## Searching among crystals of space group R-3 for a chosen effective hole mass

Among 8 crystals of space group R-3, I looked for one with an effective hole mass of 1.51 mₑ within 0.04 mₑ, calculating the effective hole mass with PBE+D3(BJ) in VASP 6.6.1 for one candidate at a time. Table 1 lists the band gap of each candidate, taken from earlier calculations.

```
candidate  band gap (eV)
CaSbSe3             1.20
MgSbSe3             0.85
PI3                 1.94
SrSbSe3             1.25
HfSn2S6             0.51
AsI3                1.98
CaAsTe3             0.81
ScCl3               3.64
```

For crystals of space group R-3, previous results indicate that the effective hole mass is mostly larger when the band gap is larger. This guided my selection. I started the search with HfSn2S6, whose effective hole mass came out as 0.55 mₑ. Since the result is below the target, the next candidate was ScCl3, with a larger band gap of 3.64 eV. This gave 1.52 mₑ. This agrees with 1.51 mₑ within the tolerance, so no further candidates needed to be examined.